Finding the biaxial strain in the (001) plane that gives Al6As5P (Pm) a chosen volume per atom

For Al6As5P (Pm), the volume per atom is to reach 22.0 Å³, within 0.1 Å³. The biaxial strain in the (001) plane needed for this is found with PBEsol calculations in VASP. The available runs are limited to -4.5, -3, -1.5 and 0 %.

At 0 %, the first run gives 22.5 Å³. The next run uses -3 % and gives 21.5 Å³. This choice follows from the last result, which was too high, and from the fact that stretching a crystal usually gives it more volume. A straight line through the last two runs reaches the target at about -1.5 %. The nearest setting available is -1.5 %. It gives 22.0 Å³. This meets the target of 22.0 Å³ within the tolerance. The search is complete.